Setting the volume per atom of SiGe2Sn (Cm) through adjustment of the biaxial strain in the (100) plane

This section determines, by PBEsol calculations in GPAW 26.7.0, the biaxial strain in the (100) plane that brings the volume per atom of SiGe2Sn (Cm) to 24.199 Å³ with a tolerance of 0.050 Å³. Only the settings -3, -2, -1 and 0 % are available for these runs.

At 0 %, the starting point, the result is 24.724 Å³. It is known that stretching a crystal usually gives it more volume. With the present value too high, the search therefore moves to −2 %, which returns 24.090 Å³. The runs at −2 % and 0 % now bracket the target. A run at the intermediate setting −1 % gives 24.361 Å³. The search ends without a match. Settings −2 % and −1 % are neighbours, and their results bracket the target of 24.199 Å³, yet both fall outside the tolerance. Of the two, −2 % comes closest, with 24.090 Å³, and linear interpolation puts the target at roughly −1.6 %.

The runs described above are listed in the table below in the order in which they were carried out.

\begin{tabular}{lr}
\hline
strain (\%) & volume per atom (Å³) \\
\hline
0 & 24.724 \\
-2 & 24.090 \\
-1 & 24.361 \\
\hline
\end{tabular}